Goal: among 11 crystals that contain phosphorus, find one with a longitudinal speed of sound of 5.88 km/s within 0.06 km/s. The longitudinal speed of sound is computed with PET-OMat-S in UPET for one candidate after another. The table below gives the known mean atomic mass of each candidate.

| candidate | structure | mean atomic mass (u) |
|---|---|---|
| Hf5PCN3 | Cm | 98 |
| Ga4SbP3 | P6_3mc | 62 |
| TiAlGa2P4 | Pm | 42 |
| AlB3PN3 | Cm | 17 |
| Ga3In2As4P | I-4m2 | 77 |
| Sc2AlBP4 | Cm | 31 |
| AlIn4P5 | R3m | 64 |
| Ta2ReMoP4 | P3m1 | 96 |
| Al2Ga2InP5 | R3m | 46 |
| AlGa5As5P | Pm | 65 |
| AlGa6P4N3 | R3m | 44 |

Earlier results for crystals that contain phosphorus show that those with a higher mean atomic mass mostly have a lower longitudinal speed of sound. This relation guides the choice among the candidates. For AlB3PN3, the first candidate, I get 9.98 km/s. Above the target, so next comes Ta2ReMoP4, whose mean atomic mass is higher at 96 u. It gives 5.92 km/s. This crystal meets the criterion, so I stopped after two runs.